Adjustment of biaxial strain in the (001) plane to a target minimum direct gap in K2CuSb (Cmcm)

Calculations with PBEsol, carried out in FLEUR, are used to find the biaxial strain in the (001) plane at which K2CuSb (Cmcm) has a minimum direct gap of 1.21 eV, to within 0.01 eV. The geometries on which these values rest were obtained by relaxation with r2SCAN. At settings other than -2, -1, 0, +1 and +2 %, no runs could be done.

The search begins at 0 %, where the result is 1.23 eV. Being too high, the result calls for a change of setting whose direction is not yet known. The run at +1 % gives 1.25 eV. A straight line through the last two runs reaches the target at about -1.0 %. The nearest available setting is -1 %, which gives 1.21 eV. Since this value satisfies the tolerance, the search terminates after three runs.